Calculations with PET-OMAD-S in UPET 0.3.1 are used to find the biaxial strain in the (001) plane at which the volume per atom of SnO2 (rutile) equals 11.96 Å³ to within 0.03 Å³. The search is confined to -4.5, -3, -1.5 and 0 %, since runs are possible at these settings only.

The first run, at -4.5 %, gives 11.53 Å³. The result so far is too low, and stretching a crystal usually gives it more volume. On that basis the search continues with -1.5 %, which returns 11.95 Å³. That meets the target of 11.96 Å³ within the set tolerance, so no further runs are needed.